We want the pressure at which TaNb3N4 (C2/m) has a lattice parameter a of 10.213 Å, within 0.005 Å. To find it, runs are made with PBEsol in VASP. A run may be requested at 0, 2.5, 5 and 10 GPa, but not at any other setting.

A first calculation at 0 GPa yields 10.267 Å. So far the result is too high. Given that pressure usually shortens the lattice parameters, the setting on the side indicated is 2.5 GPa, and it yields 10.242 Å. A straight line through the last two runs reaches the target at about 5.4 GPa. The nearest available setting is 5 GPa, which gives 10.216 Å. That is close enough to the target to count, and the search ends here.